# Band gap as a selection criterion for crystals that contain gallium

Which of 10 crystals that contain gallium has a band gap of 2.20 eV, within 0.08 eV? The band gap is calculated with r2SCAN in the unnamed code, one candidate at a time. Before these calculations, the structures had been relaxed with a different method, PBEsol.

The mean atomic mass of each candidate is known beforehand. The values are:

| candidate | mean atomic mass (u) |
|---|---|
| GaIn3Sb2N2 (Pm) | 85.7 |
| GaN (zinc blende) | 41.9 |
| Y4AlGaIn4N10 (Pm) | 52.6 |
| Sc2GaN3 (P-3m1) | 33.6 |
| GaInAs2 (Pmc2_1) | 83.6 |
| AlGaIn2Sb2As2 (Fmm2) | 90.0 |
| Al3Ga2InAs6 (Cm) | 65.4 |
| Ga2Pd3PtGe2 (Pm) | 99.9 |
| Ga2Se3 (P6_122) | 75.3 |
| AlGaCu2Se4 (I-4) | 67.5 |

For crystals that contain gallium, earlier results suggest that a higher mean atomic mass usually comes with a smaller band gap, so the choice follows that trend.

First, Y4AlGaIn4N10 is calculated, with a band gap of 1.93 eV.

The value is too low. Moving to a lower mean atomic mass, we calculate GaN, whose mean atomic mass is 41.9 u, and obtain 2.17 eV.

Its result lies within the tolerance, so this is the crystal that was looked for.